Calculations in GPAW 26.7.0 with GLLB-SC are used here. They should find the strain along [110] under uniaxial stress at which C (diamond) reaches a band gap of 5.12 eV, within 0.01 eV. All structures come from an earlier relaxation with r2SCAN. The choice of settings is fixed. Calculations can be done at -2.4, -1.6, -0.8 and 0 %, and at no other values.

Run one is at 0 %. It yields 5.36 eV. Because the first run sat at the end of the range and came out too high, only one side can be searched. −0.8 % is tried next. It yields 5.29 eV.

Next comes a linear estimate. The last two runs point to about −2.74 %. At −2.4 %, the closest setting, the result is 5.12 eV. The result matches 5.12 eV within the tolerance. We stop here.